Among 10 crystals of space group P3m1, we look for one that reaches a density of 6.15 g/cm³, within 0.20 g/cm³, calculating each candidate with r2SCAN in the unnamed plane-wave code.

We start from the mean atomic mass of each candidate, which the table gives:

```
candidate	mean atomic mass (u)
Ti2CuAg	66.8
SiGe7	67.1
Si5Ge2SnC4	37.7
BeCdTeSe	82.0
LaLuO3	72.4
GaIn2B3Sb6	88.5
Ga2InBN4	40.1
In2Cu2Au	110.7
AlAgS2	49.7
TaVN	82.0
```

To choose among the candidates, the search uses what earlier results show for crystals of space group P3m1, namely that a higher mean atomic mass mostly comes with a higher density.

For Ti2CuAg, the first candidate, the calculated density is 6.91 g/cm³. This is too high, so the next candidate has a lower mean atomic mass: Ga2InBN4, with 40.1 u. It gives 6.04 g/cm³. The crystal thus fulfils the condition, and the search ends after two runs.